We search 14 crystals that contain selenium for a shear modulus of 25.7 GPa, within 0.5 GPa, calculating one candidate after another with SevenNet-l3i5+D3(BJ) as implemented in SevenNet 0.13.0.

The volume per atom of every candidate is already known from earlier calculations. The table below collects these values.

```
candidate       structure  volume per atom (Å³)
In4Se3S                Pm                28.953
GaIn3Se4             P3m1                28.473
Ga3SeS2              C2/m                22.575
Zn7HgSe2S6             Cm                21.070
K2Se         antifluorite                36.593
ZrHfSe3S               Pm                23.975
Mo4SeS7              P3m1                17.692
Bi4SeS5                Pm                25.628
Cs2CdSeSO6            R3m                18.518
KNa3Se2             P-4m2                28.118
GaIn2Se2S              Cm                27.227
Al2SeS                R3m                22.735
In6Te3Se2S             Cm                29.148
Zn4Cd3Se3S4           R3m                23.228
```

Earlier results for crystals that contain selenium show that those with a larger volume per atom mostly have a lower shear modulus, which helps guide the choice here.

Starting with GaIn2Se2S, the calculation gives 11.3 GPa. That is too low, so we turn to a crystal with a smaller volume per atom: Mo4SeS7, whose volume per atom is 17.692 Å³. It gives 25.8 GPa. This crystal fits the target of 25.7 GPa, which ends the search.